### Which pressure brings ScInN2 (R-3m) to the target mean nearest-neighbour distance?

The aim is to find the pressure at which ScInN2 (R-3m) reaches a mean nearest-neighbour distance of 2.260 Å, to within 0.001 Å. We use rev-vdW-DF2 calculations, run in VASP 6.6.1. The workflow supports runs at 0, 2, 4 and 6 GPa and at no other settings.

We start at 0 GPa, which gives 2.276 Å. With the value too high at this point, the physics helps: pressure usually brings the atoms closer together. Following that, the next setting is 4 GPa, which gave 2.260 Å. This is close enough to the target of 2.260 Å, and the search ends after two runs.